The task is to pick out, from 14 crystals of space group P4mm, one that has a volume per atom of 15.55 Å³ within 1.00 Å³. We calculate the volume per atom for a single candidate at a time with PBE, run in VASP 6.6.1. We already know the mean atomic mass for all candidates, and it is listed below.

```
candidate  mean atomic mass (u)
Be3W2N                    68.12
Al2As                     42.96
Ge3Sn2                    91.06
SiBi2Te5                 135.51
Si5Ge2                    40.81
ScSi3                     32.30
ZrSnSe3                   89.37
Tl3ICl2                  135.16
BeTe                      68.31
LiTbBr3                   81.12
Ga2SiS                    49.90
K3OsAs                    76.49
MgHfO                     72.93
GeSb3Te                  113.10
```

Earlier work on crystals of space group P4mm shows a trend that helps here, since a higher mean atomic mass tends to come with a larger volume per atom. Following this trend, we can pick the next candidate more sensibly.

To get started, we calculate LiTbBr3 and obtain 28.90 Å³. This is too high, so we next try a crystal with a lower mean atomic mass: Al2As, whose mean atomic mass is 42.96 u. It gives 19.84 Å³. To bring the value down toward the target, we pick a crystal with a lower mean atomic mass, namely ScSi3 with 32.30 u. It yields 16.07 Å³. Since this result falls within the tolerance, we have found the crystal that matches 15.55 Å³, after three runs.